Films with (010) faces that contain selenium: screening for a target electron affinity

Among 10 films with (010) faces that contain selenium, a crystal with an electron affinity of 3.92 eV is sought, within a tolerance of 0.03 eV. Each candidate is calculated in turn, with HSEsol in VASP. Structural relaxation was carried out separately, with PBEsol, before the present calculations.

For each candidate, the band gap is available from earlier work and is summarised here.

| candidate | crystal structure | film | band gap (eV) |
|---|---|---|---|
| Ge2SnSe3(010) | Cm | 8.0 Å | 1.27 |
| Pb3SeS2(010) | Immm | 6.0 Å | 1.96 |
| Ge5Te2Se2S(010) | Cm | 8.0 Å | 1.13 |
| Sc2GeTe2Se2(010) | Imm2 | 8.5 Å | 1.27 |
| Sb2TeSeS(010) | P2_1/m | 4.1 Å | 2.34 |
| Ge2SeS(010) | Cm | 3.8 Å | 1.65 |
| Ge3TeSeS(010) | Cm | 5.9 Å | 0.86 |
| HfTiSe4(010) | Pc | 19.4 Å | 0.84 |
| Sb4Te3Se3(010) | C2/m | 8.3 Å | 1.13 |
| Hg5Te4Se(010) | Cm | 9.1 Å | 1.22 |

For films with (010) faces that contain selenium, previous results indicate that the electron affinity is mostly smaller when the band gap is larger. This is used to order the candidates.

Starting with Pb3SeS2(010), the result was 2.85 eV. The result falls short of the target. The next candidate is therefore Ge5Te2Se2S(010), whose band gap is smaller at 1.13 eV. Its result was 3.98 eV. The result exceeds the target. The next candidate is therefore Hg5Te4Se(010), whose band gap is larger at 1.22 eV. Its result was 4.27 eV. The rule of thumb did not hold for Hg5Te4Se(010), whose result lies further from the target. The band gap alone is not decisive, so the search proceeds. As the value is too high, the search moved to a larger band gap, choosing Ge2SeS(010) (1.65 eV). The calculation gave 3.80 eV. Too low. Following the rule of thumb, Ge2SnSe3(010) was chosen next for its smaller band gap of 1.27 eV, and it gave 3.91 eV. The result matches the target of 3.92 eV, so this is the crystal that was looked for. The search took five runs.